Which biaxial strain in the (100) plane gives RbBSe3 (P2_1/c) an effective hole mass of 1.46 mₑ, to within 0.01 mₑ? This is determined by calculations with PBE in CP2K. The choice of setting is restricted to -0.8, 0, +0.8 and +1.6 %.

A first calculation at -0.8 % yields 1.21 mₑ. Because the first run sat at the edge of the range and its value was too low, the search can only move in one direction. 0 % is next and yields 1.28 mₑ.

The last two results, joined by a straight line, reach the target at about +2.06 %. At +1.6 %, the nearest available setting, the result is 1.46 mₑ. This matches the target within tolerance. Three runs in total.

For reference, the runs described so far, in the order they were made:

| strain (%) | hole mass (mₑ) |
|---|---|
| -0.8 | 1.21 |
| 0 | 1.28 |
| 1.6 | 1.46 |